Which of 9 films that contain aluminium has an ionisation energy of 5.118 eV, within 0.030 eV? The ionisation energy is calculated with PBEsol in VASP, one candidate at a time. The geometries come from a prior relaxation with r2SCAN.

Values of band gap from earlier calculations are available for all candidates and are shown in the following table.

```
candidate,crystal structure,film,band gap (eV)
AlBN2(010),Pmc2_1,15.1 Å,2.174
Al2PN(100),P-4m2,16.0 Å,0.607
AlBPN(11-20),P3m1,6.3 Å,1.844
AlGa2In2Sb5(11-20),R3m,9.0 Å,0.702
Al2GaInN4(100),I-4,11.3 Å,0.456
Al2B3As5(100),C2,16.5 Å,0.919
Al2GaAs3(010),Imm2,18.3 Å,0.901
Al6SbAs3P2(010),Cm,18.2 Å,1.267
Y2ScAlO6(11-20),P-6m2,7.1 Å,3.209
```

The search draws on a trend seen earlier for films that contain aluminium: a larger band gap mostly comes with a higher ionisation energy.

Candidate 1, AlBN2(010), yields 5.306 eV.

To bring the value down, Al6SbAs3P2(010) is chosen for its smaller band gap of 1.267 eV. It yields 5.121 eV.

The search therefore ends: this is the crystal sought.